Among 11 point defects in crystals that contain aluminium, we seek one whose maximum gap near the Fermi level equals 5.87 eV within 0.20 eV. The maximum gap near the Fermi level is computed with r2SCAN in the unnamed code, for a single candidate per run. We begin from values obtained in earlier calculations. The distance to the site's neighbours of each candidate is shown below.

```
candidate    crystal structure                      defect  mean distance to neighbours (Å)
Al3In3Sb5As               Pmm2  Sn-doped, cell of 24 atoms                            2.800
MgAl2O4                   Cmcm  Ga-doped, cell of 70 atoms                            1.979
Al2In3As5                  R3m  Mg-doped, cell of 40 atoms                            2.561
Ga3AlN4                     Cm  Zn-doped, cell of 32 atoms                            1.999
AlCuSe2                  I-42d   S-doped, cell of 32 atoms                            2.293
Al7GaP8                     Pm   S-doped, cell of 32 atoms                            2.432
Al4Ga3P7                   R3m  Cd-doped, cell of 42 atoms                            2.519
BaAl2O4                 P6_322   S-doped, cell of 42 atoms                            2.238
InAlN2                      Cm   C-doped, cell of 32 atoms                            2.081
AlGaSbAs                  Pmm2  Si-doped, cell of 32 atoms                            2.440
CaAl2O4                 P2_1/m  Ti-doped, cell of 56 atoms                            1.996
```

For point defects in crystals that contain aluminium, earlier results indicate that the maximum gap near the Fermi level is mostly smaller when the distance to the site's neighbours is larger. The next candidate is chosen with this in mind.

1. The first candidate is Zn-doped Ga3AlN4. Its maximum gap near the Fermi level comes out as 2.71 eV.
2. Too low. The next candidate should have a smaller distance to the site's neighbours, so we take Ga-doped MgAl2O4, whose distance to the site's neighbours is 1.979 Å. Result: 5.90 eV.

That meets the target of 5.87 eV, so the search stops with this crystal.